I wanted to know at which biaxial strain in the (001) plane the lattice thermal conductivity at 300 K of RuAs2 (Pnnm) would come to 36 W/(m K), within 1 W/(m K). This was worked out with PBEsol calculations in VASP 6.6.1. Runs were possible only at the settings -1, 0, +1 and +2 %, so the calculations were limited to these values.

The first setting tried was +1 %, and the result was 30 W/(m K).

The value was below the target. Since one run could not show the direction, a second run was made at +2 %, which gave 25 W/(m K).

A straight line through the last two runs reached the target at about -0.2 %. The nearest available setting was 0 %, which gave 36 W/(m K).

The result was within the tolerance, and the search ended here after three runs.